The aim is to identify which of 14 crystals of three elements has a band gap of 2.6 eV, within 0.2 eV. The band gap is calculated for one candidate at a time, using HSE06@PBE in GPAW. Prior to these calculations, all structures were relaxed with PBE. The table below gives the known mean atomic mass of every candidate.

```
candidate         structure  mean atomic mass (u)
Ga5AsP4                 R3m                    55
In4AsP3                Amm2                    78
Ge3Sn3N8                P-6                    49
SiSnC2                  R3m                    43
RbMgF3     cubic perovskite                    33
Ba2Bi2O5             P2_1/c                    86
KTaO3                  Amm2                    54
Si5GeC6                P31m                    24
HgPdO2                 Pmna                    85
SiSn3S8                  C2                    53
YNbO4                  C2/c                    41
SbPO5                  C2/c                    33
Al8As7P                  Cm                    48
Si7GeSn2                 Cm                    51
```

For crystals of three elements, previous results indicate that the band gap is mostly smaller where the mean atomic mass is higher. The next candidate is chosen on this basis.

For HgPdO2, the first crystal considered, the calculation gives 1.2 eV. Since the result falls short of the target, the next candidate should have a lower mean atomic mass. In4AsP3, at 78 u, is selected and yields 0.8 eV. For In4AsP3, the value departs from the target rather than approaching it. This indicates that other factors besides the mean atomic mass play a role. The search goes on. Being below the target, this result points to a crystal with a lower mean atomic mass. Ga5AsP4, whose mean atomic mass is 55 u, gives 1.9 eV. On a linear estimate from the last two results, the target corresponds to a mean atomic mass of about 40 u. The candidate nearest to this is YNbO4, at 41 u, and the calculation gives 5.6 eV. As the result is too high, a candidate with a higher mean atomic mass is taken next. For SiSn3S8 (53 u), the calculation gives 2.6 eV. This crystal meets the criterion, and no further candidates need to be examined.